The aim was a volume per atom of 12.242 Å³ for Li2SO4 (P2_1/c), with a tolerance of 0.007 Å³, reached by varying the strain along [010] under uniaxial stress. All runs were done in SevenNet 0.13.0 at the SevenNet-l3i5 level. Runs were available for -3, -2, -1 and 0 %, and only for these.

Starting at 0 %, the calculation returned 12.332 Å³. It is known that stretching a crystal usually gives it more volume. With the value too high, -1 % was chosen next and gave 12.290 Å³. A linear estimate from the last two runs put the target at about -2.1 %. The run was made at -2 %, the closest setting available, and gave 12.244 Å³. Since this met the target within the tolerance, the search was complete after three runs.